Finding the pressure at which C (P6_3/mmc) reaches a target change in volume per atom

We look for the pressure at which C (P6_3/mmc) has a change in volume per atom of −1.3 %. A difference of 0.1 % is allowed. The runs use PBEsol+D3 in GPAW 26.7.0. The choice is limited to 2, 4, 6 and 8 GPa. A run at a setting in between is not possible.

We start at 8 GPa. The result is −1.7 %. The first run used the setting at one end of the range, and its result was too low. Only settings on one side remain. The next run uses 6 GPa and gives −1.3 %. This is close enough to −1.3 %. The search ends after two runs.